# Searching among crystals of three elements for a target effective hole mass

We have 11 crystals of three elements and want one with an effective hole mass of 2.1 mₑ, give or take 0.1 mₑ. The effective hole mass is calculated with MS2, using VASP, for one crystal at a time. The structures used here had already been relaxed with another method, r2SCAN. From earlier calculations we already know the band gap of every candidate. These values are collected in the following table.

```
candidate,structure,band gap (eV)
Ag3PS3,R3c,1.5
Zr3Si3N8,P31c,2.3
Y2Ge2O7,C2/m,4.4
Zn4Te3Se,P-4m2,1.4
ScSbO3,R-3,2.8
ScTaO4,P2_1/c,2.8
YSc4N5,I4/m,0.3
RuGe3O8,Immm,0.6
Al2BiSe4,P4/nnc,2.5
Y2Ti2O7,C2/m,4.3
YTaO4,P2_1/c,2.9
```

Earlier results for crystals of three elements show that those with a larger band gap mostly have a larger effective hole mass. We use this to guide the choice.

For Ag3PS3, our first candidate, the calculation gives 0.6 mₑ. Too low. We therefore choose YTaO4, with a larger band gap of 2.9 eV, and obtain 3.3 mₑ. From the last two results, a straight line suggests a band gap of roughly 2.3 eV. Among the candidates still open, Zr3Si3N8 is closest with 2.3 eV. It gives 1.1 mₑ. Drawing a straight line through the two latest results, we expect the target at a band gap of about 2.6 eV. We take Al2BiSe4, at 2.5 eV, and obtain 1.7 mₑ. We fell short, so next comes ScSbO3, whose band gap of 2.8 eV is larger. Its result is 2.1 mₑ. This result agrees with 2.1 mₑ within the tolerance, and the search ends with this crystal after five runs.